The aim is to find the biaxial strain in the (100) plane at which EuZnSi (Immm) has a mean nearest-neighbour distance of 2.6217 Å, within 0.0020 Å. Each run is a PBEsol calculation in VASP 6.6.1. The available settings are -1.6, -0.8, 0, +0.8 and +1.6 %, and no others can be run.

Starting at 0 %, the calculation gives 2.6460 Å. So far the result is too high. It is known that stretching a crystal usually moves its atoms apart. This points to −0.8 % as the next setting, which gives 2.6336 Å. A straight line through the last two runs reaches the target at about −1.57 %. The nearest available setting is −1.6 %, which gives 2.6210 Å. That lies within the tolerance around the target of 2.6217 Å. The search stops here.